We asked at which biaxial strain in the (110) plane the volume per atom of SrLaGaO4 (I4mm) reaches 13.27 Å³, to within 0.02 Å³, and answered this with PBEsol calculations in VASP 6.6.1. The setting can take only the values -1.5, -0.75, 0, +0.75 and +1.5 %, and no other values were available for the calculations.

Starting at -1.5 %, we obtain 12.94 Å³. At this point the value is too low. It is known that stretching a crystal usually gives it more volume. Following this, we chose -0.75 %, which gives 13.05 Å³.

Fitting a straight line to the last two points gives an estimate of about +0.75 %. The next run is at the nearest available setting, +0.75 %, and gives 13.28 Å³. That result lies within the tolerance, so the search stops after three runs.